### Finding the strain along [010] under uniaxial stress that gives Hf3VAlSi3 (Pm) the wanted density

Calculations with VASP 6.6.1 at the PBEsol level are employed to determine the strain along [010] under uniaxial stress at which the density of Hf3VAlSi3 (Pm) equals 8.91 g/cm³ within 0.01 g/cm³. Only the settings 0, +1.2, +2.4 and +3.6 % are accessible to the calculations, which restricts the comparison to these points.

The opening run is made at +3.6 % and returns 8.80 g/cm³. The result so far was too low, and since stretching a crystal usually lowers its density, the next run used +2.4 %, which gave 8.84 g/cm³. A linear estimate based on the two latest runs gives roughly +0.3 %, and the calculation at the closest available setting, 0 %, returns 8.91 g/cm³. The result is therefore close enough to the target, and the search concluded after three runs.